Among 12 crystals of space group Pmmm, find one with a maximum zone-centre phonon frequency without LO shift of 379.77 cm⁻¹ to within 8.00 cm⁻¹. Each candidate needs its own PBE calculation in the unnamed code. Earlier calculations give the volume per atom of each candidate. They are listed below.

| candidate | volume per atom (Å³) |
|---|---|
| TiAl3Ru2 | 14.5 |
| SiGe2PbO8 | 10.6 |
| TiNbSi2 | 15.3 |
| TiTaSi2 | 15.3 |
| Ti2AlGa | 16.0 |
| Cd3Ni3Au2 | 16.0 |
| Ti2CdPb | 19.9 |
| BaMgGa4 | 25.2 |
| HfWSiGe | 16.6 |
| KAgPdBr4 | 31.4 |
| Fe5Ni4Pt | 11.9 |
| TiVSi2 | 13.8 |

Earlier work on crystals of space group Pmmm helps here. In those crystals, the maximum zone-centre phonon frequency without LO shift mostly falls as the volume per atom rises. So we pick candidates accordingly.

The first candidate is Cd3Ni3Au2. Its maximum zone-centre phonon frequency without LO shift comes out at 188.74 cm⁻¹. The result is below the target. We move to SiGe2PbO8, with a smaller volume per atom of 10.6 Å³. Its result is 829.36 cm⁻¹. Drawing a straight line through the last two results suggests a volume per atom of about 14.4 Å³. Next is TiAl3Ru2, which comes nearest with 14.5 Å³. It returns 380.40 cm⁻¹. That matches 379.77 cm⁻¹. The search ends after three runs.